We search for the biaxial strain in the (001) plane that brings the effective electron mass of SrZr2PbO6 (I-42m) to 0.84 mₑ ± 0.01 mₑ, using mBJ in VASP 6.6.1. Structure relaxation had been done beforehand with PBEsol. Only -3, -1.5, 0 and +1.5 % can be used as settings for the runs.

The search begins at +1.5 %, with a result of 0.79 mₑ. Too low a value from the first run, made at the outermost setting, leaves one side to search. Running −1.5 % next yields 0.84 mₑ. With the result this close to 0.84 mₑ, within the tolerance, no further runs are needed. The search took two runs.